At which thickness of a film with (11-20) faces does the ionisation energy of ZnTe (wurtzite) reach 5.613 eV, within 0.020 eV? We answer this with PBE calculations in GPAW 26.7.0. Only 4.4, 6.5, 8.7 and 10.9 Å are available as settings for the runs.

Starting at 10.9 Å, we obtain 5.314 eV.
Our first run sits at an extreme setting, and its value comes out too low. Only settings on one side remain, so we try 8.7 Å next, which gives 5.386 eV.
We keep going the same way and try 4.4 Å, which gives 5.626 eV.
This meets the target of 5.613 eV within the tolerance, which ends the search after three runs.